The task is to find which of 10 crystals with the antifluorite structure has a band gap of 2.340 eV, within 0.100 eV. For this, the band gap of one candidate after another is calculated with PBEsol, using FLEUR. A different method, PBE, had been used to relax the crystal structures before these calculations were made. The mean atomic mass of each candidate is already known and is listed in the following table.

| candidate | mean atomic mass (u) |
|---|---|
| In2Pt | 141.57 |
| Al2Pt | 83.01 |
| Li2Se | 30.95 |
| Li2Te | 47.16 |
| Na2S | 26.01 |
| In2Au | 142.20 |
| K2Te | 68.60 |
| Ca2Si | 36.08 |
| Si2Sn | 58.29 |
| Mg2Pb | 85.27 |

For crystals with the antifluorite structure, the mean atomic mass and the band gap have mostly moved in opposite directions in earlier results: a higher mean atomic mass went with a smaller band gap. The next candidate is chosen on this basis.

To begin with, the band gap of In2Pt is calculated. It is 0.000 eV.

This result is too low, so a crystal with a lower mean atomic mass is chosen next: Si2Sn, whose mean atomic mass is 58.29 u. It gives 0.000 eV.

The value is too low. The next candidate is therefore Na2S, whose mean atomic mass of 26.01 u is lower, and 2.345 eV is found for it.

Since the result is close enough to the target, 2.340 eV, this crystal is taken as the answer.